Crystals that contain magnesium: selection by minimum optical phonon frequency

Task: find which of 10 crystals that contain magnesium has a minimum optical phonon frequency of 63.9 cm⁻¹, within 3.0 cm⁻¹. The minimum optical phonon frequency is calculated for one candidate at a time with PET-OMat-S in UPET 0.3.1.

The bulk modulus of each candidate is known from earlier calculations and is listed below.

```
candidate           bulk modulus (GPa)
Mg3Zn2CdS6 (P3m1)                57.83
MgBe3SeS3 (R3m)                  73.04
Mg2Cd2HgS5 (P3m1)                53.29
MgMnTe2 (P3m1)                   36.36
MgCdCuO3 (Cmcm)                 107.48
MgCd3Cu2O6 (P31m)                96.58
Mg5HgTe4Se2 (P3m1)               36.72
MgCoO2 (P3m1)                   119.83
MgScGaSnN4 (Pm)                 129.28
Y2MgCdNi (Cmmm)                  56.28
```

Among crystals that contain magnesium, a higher bulk modulus has mostly gone with a higher minimum optical phonon frequency in earlier results, and the search uses this to choose the next candidate.

First candidate: Mg2Cd2HgS5. Calculated minimum optical phonon frequency: 17.9 cm⁻¹. Too low. Moving to a higher bulk modulus, MgCd3Cu2O6 (96.58 GPa) is calculated and yields 66.2 cm⁻¹. This crystal meets the target, and no further candidates need to be checked.